Matching a required maximum zone-centre phonon frequency without LO shift within a set of crystals that contain germanium

The search is for a crystal among 9 crystals that contain germanium whose maximum zone-centre phonon frequency without LO shift is 242 cm⁻¹ within 20 cm⁻¹. Calculations with rVV10 in the unnamed code are done for one candidate at a time.

From earlier calculations, volume per atom is available for every candidate and is given in the table below.

| candidate | volume per atom (Å³) |
|---|---|
| GePbC2 (P-6m2) | 19.0 |
| Sc2GeSe4 (R3m) | 25.1 |
| Sc2GeS4 (R3m) | 22.2 |
| Y2Ge2Te5 (P-3m1) | 32.2 |
| GeS (Pnma) | 22.2 |
| InGe2BiS5 (P3m1) | 23.5 |
| In2GeTe4 (R3m) | 31.6 |
| Sc2GeTe4 (R3m) | 30.2 |
| SiGeO4 (I4_1/a) | 11.4 |

For crystals that contain germanium, earlier results show that a larger volume per atom mostly goes with a lower maximum zone-centre phonon frequency without LO shift. This was used to guide the choice. For GePbC2, taken as the first candidate, 737 cm⁻¹ is obtained. This is too high, so a crystal with a larger volume per atom is taken next: Y2Ge2Te5, with a volume per atom of 32.2 Å³. It gives 181 cm⁻¹. From a straight line through the two most recent results, a volume per atom of about 30.8 Å³ is expected to meet the target. Sc2GeTe4, with 30.2 Å³, is nearest among those left and yields 234 cm⁻¹. The search therefore stops here, since this is the crystal that was sought.